### Candidates for a given maximum zone-centre phonon frequency without LO shift among crystals of space group R3m

The question addressed is which of 11 crystals of space group R3m has a maximum zone-centre phonon frequency without LO shift of 374.3 cm⁻¹, within 10.0 cm⁻¹. The maximum zone-centre phonon frequency without LO shift is calculated one candidate at a time with MACE-MPA-0+D3(BJ) in MACE 0.3.16. For each candidate, the volume per atom has been determined in earlier calculations. These values are collected in the table below.

| candidate | volume per atom (Å³) |
|---|---|
| InS | 27.0 |
| InCdSbS | 30.0 |
| InTlP2 | 26.5 |
| Ga5SbAs2P2 | 22.8 |
| MgZn4Te5 | 29.5 |
| Sb2Te2S | 28.4 |
| MgZn4O5 | 12.1 |
| Ga2In2Bi3As | 32.3 |
| GePbP2 | 26.1 |
| ZnCd4TeSe4 | 28.8 |
| MgZn3CdO5 | 12.9 |

Earlier results for crystals of space group R3m show that those with a larger volume per atom mostly have a lower maximum zone-centre phonon frequency without LO shift. This trend is used to guide the choice of candidates.

1. A first calculation was made for InTlP2, giving 320.5 cm⁻¹.
2. The value is too low. The search moves to a smaller volume per atom. For Ga5SbAs2P2, with 22.8 Å³, the result is 367.6 cm⁻¹.

The target of 374.3 cm⁻¹ is met by this crystal, so the search is ended here.